### Strain along [0001] under uniaxial stress required for a target volume per atom in RbKIBr (R3m)

This record addresses the following question: at which strain along [0001] under uniaxial stress does the volume per atom of RbKIBr (R3m) reach 37.98 Å³, within 0.01 Å³? The answer is determined by calculations with LDA in Quantum ESPRESSO 7.5. The search is restricted to the computed settings, namely -1, -0.5, 0, +0.5 and +1 %.

A first calculation at +1 % gives 38.09 Å³.

As stretching a crystal usually gives it more volume, and the value obtained so far was too high, the search continued with +0.5 %. The result was 38.05 Å³.

From the last two points, a linear estimate puts the target at roughly −0.37 %. The nearest setting is −0.5 %, where the result is 37.98 Å³.

This value lies within the tolerance of the target, and the search stops after three runs.